The aim is to find the pressure at which the lattice parameter b of RuP2 (Pnnm) reaches 5.81 Å, within 0.01 Å. Calculations with PBEsol in VASP are used to answer this. Runs can be performed at 0, 4, 8 and 12 GPa, and at no settings in between.

At 0 GPa, the first calculation gives a value of 5.87 Å. At this point the result is too high. It is known that pressure usually shortens the lattice parameters. This points the search toward 8 GPa, where the value is 5.81 Å. That value is close enough to the target of 5.81 Å, and no further runs are needed.